The goal is the strain along [111] under uniaxial stress that brings the minimum direct gap of Si3SnC4 (P-43m) to 1.77 eV, with a tolerance of 0.01 eV. The runs use LDA in the unnamed code. The search is limited to the settings -3.6, -2.4, -1.2 and 0 %.

At -3.6 %, the first calculation yields 1.64 eV. An extreme setting gives the first value, and that value is too low. The search therefore continues on the one remaining side with -2.4 %, which returns 1.71 eV.

From a linear estimate on the last two points, the target lies at about -1.4 %. The run at the nearest setting, -1.2 %, gives 1.77 eV. The result matches the target of 1.77 eV within the tolerance, and the search stops after three runs.